Selecting a crystal from crystals that contain germanium by its Young's modulus

Which of 11 crystals that contain germanium has a Young's modulus of 60.1 GPa, within 6.0 GPa? We calculate the Young's modulus one candidate at a time with PET-MAD-S 1.6 in UPET 0.3.1.

The table below gives the mean nearest-neighbour distance of each candidate, taken from earlier calculations.

```
candidate     structure  mean nearest-neighbour distance (Å)
Zn4SiGeSn2N8         P1                               1.8937
Ge3SnTe4          Pm-3m                               3.0416
Si5Ge2Sn5          Pmm2                               2.5349
Si4GeSn            P3m1                               2.4149
Si7Ge             I-42m                               2.3617
TaNb2Ge6           C222                               2.6601
Ba3GeSe4          Pm-3m                               3.2291
BeGeAs2           I-42d                               2.3058
GeSn3Te4          Pm-3m                               3.1476
ZrTiGe2            Amm2                               2.6591
Ge3Sn3P6N2          P-6                               2.1364
```

For crystals that contain germanium, earlier results indicate that the Young's modulus is mostly lower where the mean nearest-neighbour distance is larger, and the search made use of this.

We begin with ZrTiGe2, which gives 103.6 GPa.

With the result too high, the search moves to Ge3SnTe4, whose mean nearest-neighbour distance of 3.0416 Å is larger, and obtains 74.7 GPa.

Since the result lies above the target, we turn to a crystal with a larger mean nearest-neighbour distance, namely GeSn3Te4 (3.1476 Å), which yields 54.9 GPa.

The search thus ends with this crystal as the one that was sought.